## Finding the strain along [111] under uniaxial stress that gives MnCoRhGe (F-43m) a chosen volume per atom

We look for the strain along [111] under uniaxial stress at which the volume per atom of MnCoRhGe (F-43m) reaches 12.24 Å³, within 0.01 Å³, using LDA in the unnamed code. Only the settings -2, -1, 0, +1 and +2 % are available for runs.

First, at -2 %: 12.04 Å³.

So far the result is too low. Given that stretching a crystal usually gives it more volume, 0 % is the natural next step, and it gives 12.14 Å³.

Next, a linear estimate: about +2.0 %. The nearest available setting is +2 %, and it gives 12.24 Å³.

This lies within the tolerance of the target, so the search ends after three runs.